# Crystals that contain tin with a chosen band gap

We search 12 crystals that contain tin for a band gap of 2.77 eV, within 0.10 eV. The calculations use r2SCAN in the unnamed plane-wave code. One candidate is done at a time.

Each candidate has a known volume per atom from earlier work. The values are these:

| candidate | volume per atom (Å³) |
|---|---|
| NiCuPd2Sn4 (C2/m) | 18.927 |
| Th2Sn (I4/mcm) | 31.336 |
| HfTi2SnO8 (P2) | 12.650 |
| TiSn3O8 (C222) | 13.110 |
| LaPdSn (half-Heusler) | 26.930 |
| Si8GeSnC2 (Cm) | 17.555 |
| ZrSnPb2O6 (Amm2) | 14.151 |
| SiSn6C5 (Cm) | 18.638 |
| ZnSnP2 (I-42d) | 22.602 |
| Si3SnO8 (P2) | 8.638 |
| Si7Ge8Sn (F-43m) | 22.162 |
| CdCu2SnSe2S2 (Fmm2) | 22.814 |

Among crystals that contain tin, earlier results link the two properties. When the volume per atom is larger, the band gap is mostly smaller. The choice follows this. ZnSnP2 is calculated first. It gives 1.25 eV. The result is below the target. So the next pick is Si8GeSnC2, with a smaller volume per atom of 17.555 Å³. It gives 0.00 eV. With Si8GeSnC2 the result got worse, not better. So the volume per atom is not the whole story. The search continues. Since the result is too low, the next candidate has a smaller volume per atom. This is HfTi2SnO8, with 12.650 Å³. Its result: 3.54 eV. A straight line through the last two results puts the target at a volume per atom of about 13.717 Å³. Of the candidates left, ZrSnPb2O6 comes nearest, at 14.151 Å³. It gives 2.78 eV. This is the crystal that was sought.